This entry searches 12 crystals of space group P3m1 that contain sulfur for a band gap of 2.85 eV, allowing a deviation of 0.08 eV. Each candidate is calculated separately with HSE06 in VASP. All structures used here were first relaxed with r2SCAN.

Each candidate is listed below with its mean atomic mass, a quantity already known:

```
candidate,mean atomic mass (u)
MgZn5Se2S4,53
Zn2CdSeS2,64
Zn2Hg2SeS3,88
MgCdTeS,74
Cd3SeS2,80
Zn3Se2S,64
Cd5HgTe3S3,103
MgZn2SeS2,50
Zn2Cd2SeS3,66
Zn3Te2S,81
MgZn3S4,44
CdHgSeS,106
```

Within crystals of space group P3m1 that contain sulfur, earlier calculations show that a smaller band gap mostly accompanies a higher mean atomic mass. Candidates are chosen with this in mind. The search begins with Zn2CdSeS2. Its band gap is calculated to be 2.30 eV. A lower mean atomic mass is called for, as the last value was too low. For MgZn5Se2S4, with a mean atomic mass of 53 u, the calculation gives 2.81 eV. The search thus ends with this crystal, whose value matches the target of 2.85 eV within the tolerance.